Which of these 13 crystals that contain niobium has an elastic constant C11 of 339 GPa, give or take 9 GPa? We work through them one by one with PET-OMat-S runs in UPET 0.3.1.

Each candidate's formation energy is known from previous calculations and listed below.

```
candidate   structure  formation energy (eV/atom)
NbMo        CsCl type                      -0.094
Nb8Ni2SiSb       P422                      -0.171
Hf4NbC5        I4/mmm                      -0.919
NbAl2Co8W        P3m1                      -0.160
ZrNbMoC2          R3m                      -0.505
Ti2TaNbCo8       P3m1                      -0.253
Nb3Ir           Pm-3n                      -0.441
Nb2BiAsS4       P-3m1                      -0.724
Nb2BP        P6_3/mmc                      -0.803
NbB2           P6/mmm                      -0.689
Hf2Nb2AlN5     I4/mmm                      -1.300
HfNbMo2C2        P3m1                      -0.392
HfTaNbN3         I4mm                      -1.260
```

Earlier work on crystals that contain niobium suggests a rule of thumb: where the formation energy is higher, the elastic constant C11 is mostly lower. We follow it here.

1. Run 1 is Hf4NbC5, and the elastic constant C11 comes out as 472 GPa.
2. Since the value exceeds the target, the next candidate is Nb3Ir, whose formation energy is higher at -0.441 eV/atom. Its result is 423 GPa.
3. Too high, so we chose NbAl2Co8W, with a higher formation energy of -0.160 eV/atom. It gives 329 GPa.
4. A straight line through the last two results puts the target at a formation energy of about -0.190 eV/atom. Of those left, Nb8Ni2SiSb (-0.171 eV/atom) is closest, and it gives 253 GPa.
5. That went the wrong way for Nb8Ni2SiSb. Formation energy clearly isn't the whole story, but the search goes on. Because the last result was too low, HfNbMo2C2, with a lower formation energy of -0.392 eV/atom, was calculated next and gave 382 GPa.
6. Linear estimate: a formation energy of about -0.318 eV/atom. The nearest remaining candidate is Ti2TaNbCo8 at -0.253 eV/atom, which gives 342 GPa.

This is the crystal we were looking for, found after six runs.